Selecting from crystals with the half-Heusler structure on the basis of volume per atom

The aim is to identify, from 12 crystals with the half-Heusler structure, a crystal whose volume per atom equals 21.19 Å³ with a tolerance of 0.40 Å³. Candidates are calculated one after another with r2SCAN in GPAW.

Known values of the mean atomic mass for all candidates are summarised as follows.

| candidate | mean atomic mass (u) |
|---|---|
| CoSiGe | 53.22 |
| CuClF | 39.33 |
| LiInSn | 80.16 |
| MgAuSn | 113.33 |
| YPtAs | 119.64 |
| CdHF | 44.14 |
| HgHF | 73.53 |
| MgZnSi | 39.26 |
| HfNiGe | 103.27 |
| ZrPdSn | 105.45 |
| ScPdSb | 91.05 |
| ZnHF | 28.46 |

The choice of candidates is guided by the observation, from earlier results for crystals with the half-Heusler structure, that a higher mean atomic mass tends to coincide with a larger volume per atom. The initial calculation, for MgZnSi, returns a volume per atom of 18.54 Å³. With the value too low, a higher mean atomic mass is sought, and CoSiGe (53.22 u) is selected. It returns 13.55 Å³. Contrary to expectation, CoSiGe takes the result further from the target. The mean atomic mass is thus not all that matters, and the search proceeds. Since the result lies below the target, the next candidate should have a higher mean atomic mass. The choice is HfNiGe (103.27 u), giving 16.43 Å³. As this falls short of the target, a crystal with a higher mean atomic mass is chosen next: YPtAs, with 119.64 u, which gives 21.70 Å³. Joining the two most recent results with a straight line indicates a mean atomic mass of roughly 118.06 u. MgAuSn, at 113.33 u, is the closest remaining choice and returns 22.29 Å³. MgAuSn does not follow the expected trend, as its result lies further from the target. Evidently the mean atomic mass is not decisive on its own, and further candidates are calculated. Since the result lies above the target, the next candidate should have a lower mean atomic mass. The choice is ZrPdSn (105.45 u), giving 21.41 Å³. As this matches the target within the tolerance, the crystal sought has been found and the search terminates.